For TiSiO4 (Cmmm), the strain along [100] under uniaxial stress was sought at which the volume per atom equals 9.26 Å³ to within 0.01 Å³, using VASP with PBE. The runs are restricted to the settings -2.25, -1.5, -0.75 and 0 %.

An initial calculation at 0 % resulted in 9.36 Å³. As the result is too high and stretching a crystal usually gives it more volume, the search was moved accordingly. With -1.5 %, 9.27 Å³ was obtained. The required value of 9.26 Å³ is reproduced within the tolerance. No further settings were tried.